**CrP (Pnma): biaxial strain in the (001) plane needed for a given volume per atom**

Goal: find the biaxial strain in the (001) plane at which the volume per atom of CrP (Pnma) reaches 11.87 Å³, within 0.02 Å³. Calculated with r2SCAN in VASP. Settings are limited to -0.75, 0, +0.75 and +1.5 %. Other values cannot be run.

At 0 % the value is 11.98 Å³. The result is too high. From physics, stretching a crystal usually gives it more volume. So the search goes to −0.75 %. It gives 11.86 Å³. The result is within the tolerance. The search is finished after two runs.